My question here is which of 15 point defects in crystals that contain nitrogen reaches a defect formation energy of 5.9 eV, with a tolerance of 0.4 eV. I answered it by calculating candidates one after another with PBEsol in VASP.

The following table summarises the outward shift of the neighbours of each candidate, taken from calculations carried out earlier.

| candidate | crystal structure | defect | mean outward shift of neighbours (Å) |
|---|---|---|---|
| Cd2NF | R-3m | F vacancy, cell of 27 atoms | 0.025 |
| AlIn2N3 | P3m1 | In vacancy (site 2 of 4), cell of 35 atoms | 0.145 |
| ScGaIn2N4 | P3m1 | Sc vacancy, cell of 31 atoms | 0.209 |
| Zr2HfNb3N6 | Amm2 | Hf-on-Nb antisite (site 1 of 3), cell of 24 atoms | 0.020 |
| TiNb2MoN4 | P2/m | Nb-on-Ti antisite, cell of 32 atoms | 0.030 |
| Al5GaN6 | P3m1 | Al vacancy (site 4 of 5), cell of 47 atoms | 0.209 |
| TaNbCN | P3m1 | C vacancy (next to 6 Ta), cell of 31 atoms | 0.021 |
| Y3Sc2GaN6 | P3m1 | Sc-on-Y antisite (site 3 of 3), cell of 36 atoms | -0.068 |
| Sn3N4 | P31c | N vacancy (site 4 of 4), cell of 27 atoms | -0.096 |
| GaAl3N4 | Pm-3m | Ga-on-Al antisite, cell of 32 atoms | 0.034 |
| Al2Ga2SbN3 | Pm | Ga vacancy (next to 1 N), cell of 31 atoms | 0.111 |
| Ga3AlN4 | Amm2 | N vacancy (next to 4 Ga), cell of 31 atoms | -0.074 |
| HfTiCN | P4/mmm | N-on-C antisite, −1% biaxial strain in the (001) plane, cell of 32 atoms | 0.016 |
| AlGa5N6 | P31m | N vacancy (site 3 of 3), cell of 35 atoms | -0.060 |
| Ti2CN | Pmmn | Ti vacancy (next to 2 C and 4 N), cell of 31 atoms | 0.071 |

Among point defects in crystals that contain nitrogen, a larger outward shift of the neighbours has mostly gone together with a higher defect formation energy in earlier results, and I let this guide my choice.

For the Sc vacancy in ScGaIn2N4, the first candidate, I obtain 9.9 eV. As the value is too high, I went on to the Ti vacancy in Ti2CN, whose outward shift of the neighbours of 0.071 Å is smaller. The calculation gives 5.9 eV. That matches the target of 5.9 eV, and the search among the crystals is complete.